Our task is to find the strain along [1-100] under uniaxial stress that brings the volume per atom of NbS (NiAs type) to 14.98 Å³, within 0.02 Å³. Each trial is a calculation with PBEsol, run in the unnamed code. Only a fixed set of settings can be run: -3, -1.5, 0, +1.5 and +3 %.

The search begins at 0 %, and this run gives 15.13 Å³. Here the result is too high. Since stretching a crystal usually gives it more volume, we can tell where to look rather than guess. The next run uses -3 %, and it yields 14.97 Å³. This meets the target of 14.98 Å³ within the tolerance. The search took two runs. If we interpolate between the runs, 14.98 Å³ is reached exactly at roughly -2.81 %.